Searching crystals that contain antimony for a given effective electron mass

Which of 14 crystals that contain antimony has an effective electron mass of 0.218 mₑ, within 0.020 mₑ? The effective electron mass was calculated for one candidate at a time with SCAN in VASP. The minimum direct gap of each candidate is known from earlier calculations and is listed in the table below.

```
candidate,structure,minimum direct gap (eV)
Al3Sb2As,I-4m2,1.212
BaHfSb2O8,P-3m1,3.061
Ga5SbAs2P2,Imm2,0.661
Al3GaSb4,P-4m2,1.037
Al3InSb4,P-4m2,1.199
InAlSb2,P3m1,0.550
LuSbO4,P2_12_12,2.256
K3SbTe4,I-43m,0.552
Li2Be2SbAs,P-6m2,1.729
Al5Sb2P3,R3m,0.994
Na6SbAsO8,P23,3.207
Al2InSb3,I-4m2,1.018
InAlSb2,R3m,0.580
MgSb2O6,P-42_1m,0.674
```

For crystals that contain antimony, earlier results indicate that the effective electron mass is mostly larger where the minimum direct gap is larger. The choice of candidates follows this tendency.

Starting with InAlSb2 (R3m), the result is 0.041 mₑ. The value lies below the target. Al3Sb2As, whose minimum direct gap is larger at 1.212 eV, is therefore calculated next and gives 0.169 mₑ. As the result falls short of the target, the search moves to a larger minimum direct gap. The next candidate, Li2Be2SbAs (1.729 eV), yields 0.246 mₑ. The search ends here without a match. Going by the results so far and the rule that guided the search, the wanted crystal should have a minimum direct gap between 1.212 eV and 1.729 eV, but none of the untried candidates falls in that range. The closest result was that of Li2Be2SbAs, at 0.246 mₑ.